The minimum direct gap of LiSbTe2 (R-3m) as a function of biaxial strain in the (0001) plane: locating a target value

We look for the biaxial strain in the (0001) plane that brings the minimum direct gap of LiSbTe2 (R-3m) to 0.896 eV, allowing a tolerance of 0.010 eV. The calculations use PBE in GPAW. Since calculations could be done at -3, -2, -1 and 0 % only, the question must be answered among these values.

A first calculation at 0 % yields 0.731 eV. Too low at the outermost setting: the remaining candidates all lie on one side. Moving to -2 %, we obtain 0.865 eV. That was in the right direction but fell short, so the next run is at -3 %, further along, which gives 0.936 eV. Neither -3 % nor -2 % gives a result within the tolerance, although 0.896 eV lies between their results and the two are adjacent settings. The best we can report is -2 %, with 0.865 eV. A linear estimate places the target near -2.4 %.